We look for the pressure at which LaCuNCl (R3m) has a mean nearest-neighbour distance of 2.0240 Å (to within 0.0020 Å), using PET-MAD-S 1.6 in UPET. Runs can be performed at 0, 1.5, 3 and 6 GPa, but not at any intermediate setting.

At 6 GPa, the first result is 1.9965 Å.

The value we have is too low, and pressure usually brings the atoms closer together. This places the next run at 1.5 GPa, which returns 2.0248 Å.

With 2.0248 Å at 1.5 GPa, the target of 2.0240 Å is reached. In all, two runs were needed.